**Finding the biaxial strain in the (111) plane that gives RuGe (P2_13) a target in-plane stress**

The target here is an in-plane stress of -7.387 GPa for RuGe (P2_13), accepted within 0.700 GPa. Runs at different values of the biaxial strain in the (111) plane are calculated with PBE in CP2K until one meets it. No run can be made at settings other than -2, -1, +1 and +2 %.

The first run, at +2 %, gives 6.406 GPa. So far the value is too high. It is known that more stretching needs more tensile stress, and this points to -1 % as the next setting. The run there returns -3.608 GPa. From the last two runs, a linear estimate puts the target at about -2.1 %. The run is made at -2 %, the nearest available setting, and gives -7.428 GPa. This result is within the tolerance, so the search ends here.